Finding the strain along [1-100] under uniaxial stress at which WMoS4 (P-6m2) reaches a target uniaxial stress

To find the strain along [1-100] under uniaxial stress that gives WMoS4 (P-6m2) a uniaxial stress of −4.83 GPa (within 0.50 GPa), I ran a series of PET-MAD-S 1.6+D3(BJ) calculations in UPET 0.3.1. The set of settings is fixed at -2, -1, +1 and +2 %, and runs outside that set are not possible.

The first calculation is at −1 % and yields −2.11 GPa. So far the result is too high, and because more stretching needs more tensile stress, the search moves to −2 %. That run gives −4.52 GPa. This result is close enough to −4.83 GPa, and the search ends after two runs.